The question is which of 13 crystals that contain titanium reaches a formation energy of -2.494 eV/atom, with a tolerance of 0.100 eV/atom. MACE-MPA-0 calculations in MACE test one candidate at a time.

Earlier calculations give the mean nearest-neighbour distance of each candidate, as listed below.

| candidate | mean nearest-neighbour distance (Å) |
|---|---|
| CeTi2Ge2Sb (P4mm) | 2.7850 |
| PbTiO3 (Imma) | 2.1262 |
| TiSiO4 (P2_1/c) | 1.8123 |
| Ti7Al4Cu3 (P4mm) | 2.7559 |
| Zr4Ti3VSi8 (Pm) | 2.5164 |
| TiTa3 (Cmmm) | 2.8361 |
| Y2TiAlO6 (P4/mmm) | 2.0296 |
| Zr2HfTiO8 (Cmm2) | 2.0372 |
| TiTaO4 (I-4m2) | 2.0076 |
| Ti5Te4 (I4/m) | 2.8060 |
| Ti2Ru (antifluorite) | 2.5919 |
| Y2HfTiO7 (C2/m) | 1.9688 |
| BaTiAl2O6 (P2_1/m) | 1.8726 |

Earlier results for crystals that contain titanium link mean nearest-neighbour distance and formation energy: where the mean nearest-neighbour distance is larger, the formation energy is mostly higher. This rule guides the search. Ti5Te4 comes first. Its formation energy is -0.713 eV/atom. That is too high, so a crystal with a smaller mean nearest-neighbour distance comes next: PbTiO3, with 2.1262 Å. It gives -2.435 eV/atom. This crystal is the one that was looked for, so the search ends here.